**Solution: tuning the minimum direct gap of Y2SiGeO7 (Cm) through the biaxial strain in the (010) plane**

I want the biaxial strain in the (010) plane at which Y2SiGeO7 (Cm) has a minimum direct gap of 6.117 eV, to within 0.004 eV. To find it, I run HSE06@PBE calculations in GPAW. The structures used here had already been relaxed with PBE. For the calculations, I am limited to -1, -0.5, 0, +0.5 and +1 %.

The first run, at 0 %, gives 6.168 eV.

This is too high, and one run does not tell me which way to go, so I try +1 %. It gives 6.116 eV.

This is within the tolerance, so the search ends here after two runs.